# How the biaxial strain in the (010) plane changes the volume per atom of WMoSe4 (Pmmn)

Here is our question. At which biaxial strain in the (010) plane does the volume per atom of WMoSe4 (Pmmn) reach 19.74 Å³, within 0.02 Å³? We answer it with PET-OMat-S+D3(BJ) calculations in UPET 0.3.1. Keep in mind that only a few settings are available. They are -0.5, 0, +0.5 and +1 %.

Let us start with 0 %. The result is 19.88 Å³. The current value is too high. Here the physics helps, since stretching a crystal usually gives it more volume. The next setting is therefore -0.5 %. It gives 19.74 Å³. This value lies within the tolerance. The search ends after two runs.